### Selecting from crystals of space group P3m1 by maximum zone-centre phonon frequency without LO shift

The task: find which of 9 crystals of space group P3m1 reaches a maximum zone-centre phonon frequency without LO shift of 190.02 cm⁻¹, within 20.00 cm⁻¹, calculating one candidate at a time with MACE-MPA-0 in MACE. Earlier calculations supply the following values of volume per atom:

| candidate | volume per atom (Å³) |
|---|---|
| MgCd2Cu3O6 | 13.1 |
| Cd4Te3Se | 35.2 |
| HfV2CN2 | 9.8 |
| TaNbWC3 | 11.0 |
| Al3CoAg2 | 15.2 |
| Sc2BN3 | 11.7 |
| InAgAuPd3 | 17.1 |
| Al3CuPt4 | 14.9 |
| AlIn5Pd3 | 21.8 |

The choice is guided by earlier results for crystals of space group P3m1: where the volume per atom is larger, values of maximum zone-centre phonon frequency without LO shift are mostly lower.

1. For TaNbWC3, the first candidate, the maximum zone-centre phonon frequency without LO shift is 592.63 cm⁻¹.
2. This is above the target. A candidate with a larger volume per atom should help, and AlIn5Pd3 has one, at 21.8 Å³. Its result is 188.76 cm⁻¹.

This is the crystal that was looked for, and the search ends.